**Crystals that contain silicon screened for minimum direct gap**

Which of 12 crystals that contain silicon has a minimum direct gap of 3.059 eV within 0.200 eV? Candidates are calculated one after the other with PBE in GPAW. Values of formation energy for each candidate, from earlier calculations, are listed below.

```
candidate  structure  formation energy (eV/atom)
Mg6SiO8       P6_3mc                     −2.1087
BaSi3GeO9      P-6c2                     −2.5608
SiS2           I-42d                     −0.6261
Si2Ge3C5          Cm                      0.2973
Si2GeC3        I-4m2                     −0.0270
TiCd2SiO6     P4/mmm                     −1.9082
ZrHfSi2O8         P2                     −2.8286
Zr2Si2SO7         Cm                     −2.7096
BaTiSi3O9      P-6c2                     −2.8737
SiPbB12       P4/mmm                      0.2908
TiSi2O6         C222                     −2.7826
SiGe4PbN8       C2/m                      0.2348
```

For crystals that contain silicon, earlier results indicate that a higher formation energy mostly goes with a smaller minimum direct gap. The next candidate is chosen on this basis.

1. Si2Ge3C5 is calculated first and gives 1.146 eV.
2. Too low. Moving to a lower formation energy, the next run is TiCd2SiO6 (formation energy −1.9082 eV/atom), with a result of 0.284 eV.
3. With TiCd2SiO6 the deviation increased, against the expected trend. The formation energy alone does not account for the result, so further runs follow. Since the value is below the target, BaTiSi3O9 is chosen next for its lower formation energy of −2.8737 eV/atom. It yields 3.168 eV.

The result matches the target, which identifies this crystal as the one sought and ends the search.